# Target band gap of ZnTe (zinc blende): scan over biaxial strain in the (111) plane

Calculations with PBEsol in GPAW were run for ZnTe (zinc blende) to find the biaxial strain in the (111) plane giving a band gap of 1.09 eV, within 0.01 eV. All structures used here had first been relaxed with r2SCAN. The available settings were 0, +0.75, +1.5 and +2.25 %, and no runs were made at other values.

A first run was made at 0 %. It gave 1.18 eV. The first result, obtained at the end of the available range, was too high. Only one direction was left to search, and +0.75 % was tried next. It gave 1.09 eV. This was close enough to the target, and we stopped the search at that point.